Search for a prescribed band gap among crystals that contain germanium

AM05 calculations in SIESTA, one candidate at a time, are used to find which of 11 crystals that contain germanium reaches a band gap of 2.79 eV within 0.20 eV. The underlying crystal structures were obtained by relaxation with PBEsol. Known values of mean atomic mass for all candidates are given below.

\begin{tabular}{lr}
\hline
candidate & mean atomic mass (u) \\
\hline
Ge2N2O (Cmc2\_1) & 37.85 \\
Ni7Si2Ge2 (P3m1) & 55.66 \\
SiGeO4 (P2) & 27.45 \\
Hf2SiGeO8 (I-4) & 48.81 \\
Ni4Si3Ge (Amm2) & 48.96 \\
SiGeAs2O (Cc) & 53.31 \\
Fe2SiGe (P-6m2) & 53.10 \\
Fe2SiGe (P2\_1) & 53.10 \\
Sc2GeTe2Se2 (C2) & 82.24 \\
Si2GeSnO8 (Imm2) & 31.29 \\
LaCo2Ge2 (I4/mmm) & 80.41 \\
\hline
\end{tabular}

Guided by earlier results, in which crystals that contain germanium with a higher mean atomic mass mostly show a smaller band gap, the search proceeds accordingly. The calculation begins with SiGeO4 and yields 4.02 eV. The value is too high. Ge2N2O, with a higher mean atomic mass (37.85 u), gives 2.70 eV. This crystal is the one sought, and the search ends.